At which biaxial strain in the (0001) plane does the maximum atomic spin moment of Ti3Co3SiGe2 (P-62m) reach 0.169 μB, within 0.009 μB? Calculations with PBE in GPAW answer this. Calculations can be done at -1, -0.5, 0, +0.5 and +1 % and at no other setting.

The first run, at 0 %, gives 0.211 μB. This is too high, and one run does not show which way to go, so a second run is made at +0.5 %. It gives 0.261 μB. A straight line through the last two runs reaches the target at about -0.42 %. The nearest setting available is -0.5 %, which gives 0.165 μB. This is within the tolerance, and the search ends.